**Finding the biaxial strain in the (100) plane that gives TiTaSi4 (P2/c) a set strain normal to the plane**

Using HSE06 in the unnamed code, we searched for the biaxial strain in the (100) plane giving a strain normal to the plane of -0.35 % for TiTaSi4 (P2/c), to within 0.07 %. Only the settings -1.5, -0.75, +0.75 and +1.5 % were accessible to the calculations.

The first run, at -0.75 %, gave 0.34 %. The value was too high. Since a crystal that is stretched in a plane usually gets thinner across it, the next run used +1.5 %, which gave -0.68 %. A straight line through the last two runs reached the target at about +0.77 %. The nearest available setting was +0.75 %, which gave -0.34 %. This was within the tolerance, and the search ended after three runs.